This page records a search for the strain along [0001] under uniaxial stress that brings the band gap of Ga3AlN4 (P3m1) to 2.06 eV (tolerance 0.01 eV), using LDA as implemented in FLEUR MaX-R8.1. The crystal structures used here had previously been relaxed with PBE. Results can be obtained at -1, 0, +1 and +2 %, but not at intermediate or further settings.

The search begins at 0 %, where the result is 2.15 eV.

Being above the target, the first value does not by itself indicate how to proceed, so -1 % is tried next and gives 2.23 eV.

Fitting a straight line to the two most recent points suggests about +1.1 %. The closest setting that can be used is +1 %, where the result is 2.06 eV.

This value meets the target within the tolerance, and the search is therefore complete.